The density of Ti6NbN7 (R-3m) as a function of pressure

The aim is to find the pressure that brings the density of Ti6NbN7 (R-3m) to 6.04 g/cm³, within 0.01 g/cm³. Each run is an r2SCAN calculation in the unnamed code. For reference, the available settings are 0, 3, 6 and 9 GPa, and no others.

We begin at 6 GPa, which gives 5.99 g/cm³. It is known that pressure raises the density. With the current value too low, the next setting to try is 9 GPa, which yields 6.04 g/cm³. This falls within the tolerance, so the search is complete.